The aim here is to identify, among 14 crystals that contain potassium, a crystal whose band gap equals 6.34 eV within 0.10 eV. Candidates are calculated one after another with PW91 in SIESTA. These calculations start from structures that had already been relaxed with PBE. For each candidate, the mean atomic mass is already available and is listed below.

| candidate | mean atomic mass (u) |
|---|---|
| K3SbTe4 (R3c) | 93.68 |
| KAlF4 (I-4m2) | 23.68 |
| K2BaSi4 (Ima2) | 46.84 |
| KCrSe2 (R-3m) | 62.26 |
| K3Au3Sb2 (R-3m) | 118.97 |
| K2NaMoF6 (Fm-3m) | 31.11 |
| K2NaWF6 (Fm-3m) | 39.90 |
| KBa4Sb3O (I4/mcm) | 107.74 |
| KNaPt4Se3S3 (Cm) | 97.96 |
| K2NaCrF6 (Fm-3m) | 26.72 |
| KLuTeSe (Pmm2) | 105.16 |
| CsKTe3 (Cmc2_1) | 110.96 |
| K2TaNbO6 (P-31c) | 44.80 |
| Rb2KCrF6 (Fm-3m) | 37.60 |

Earlier results for crystals that contain potassium show that those with a higher mean atomic mass mostly have a smaller band gap, and this guides the choice of candidates. The first calculation, for CsKTe3, gives a band gap of 0.42 eV. Being too low, this value points to a crystal with a lower mean atomic mass. KAlF4, with 23.68 u, is calculated next and gives 6.40 eV. This identifies the crystal sought, and the search concludes after two runs.